### Determination of the biaxial strain in the (001) plane at which Sr3Ti2NbO9 (P4/mmm) attains a prescribed mean nearest-neighbour distance

This problem asks for the biaxial strain in the (001) plane that brings the mean nearest-neighbour distance of Sr3Ti2NbO9 (P4/mmm) to 2.12 Å, within 0.01 Å. Each run is a PBE calculation in VASP. Runs are possible at -4.5, -3, -1.5 and 0 %, and at no intermediate or other setting.

Starting at 0 %, the calculation gives 2.14 Å.
The result so far is too high, and since stretching a crystal usually moves its atoms apart, the setting -1.5 % is the appropriate next step. It gives 2.12 Å.
This lies within the tolerance of the target value, and no further runs are needed.